The task was to set the share of Pd replaced by Pt so that Li2Pd3SN8 (R-3m) had a lattice parameter c of 14.17 Å, within 0.01 Å. Calculations with PET-MAD-S 1.6 in UPET answered it. Runs were possible only at 0, 33.3, 66.7 and 100 %.

The search began at 66.7 %, which gave 14.10 Å. That was too low. One run did not show which way to go, so we tried 100 %. It gave 14.03 Å. From the last two runs, a straight line gave about 33 %. We took 33.3 %, the closest available. It gave 14.17 Å. The target was 14.17 Å, and this result fell within the tolerance. The search ended.